## The shear strain between [100] and [001] required for a target mean nearest-neighbour distance in Sc3Al2N5 (Immm)

We sought the shear strain between [100] and [001] at which the mean nearest-neighbour distance of Sc3Al2N5 (Immm) reaches 2.0861 Å within 0.0020 Å, using PET-OMat-S calculations in UPET. Calculations are available only at the following settings: 0, +1.5, +3 and +4.5 %.

The first run, at +1.5 %, gives 2.1039 Å. This is too high, and since the direction of change is not yet known, a second run was made at +4.5 %. It gives 2.0696 Å.

A linear estimate from the last two results places the target near +3.1 %. At the closest available setting, +3 %, we obtain 2.0871 Å. With the target of 2.0861 Å reproduced within the tolerance, the search is complete.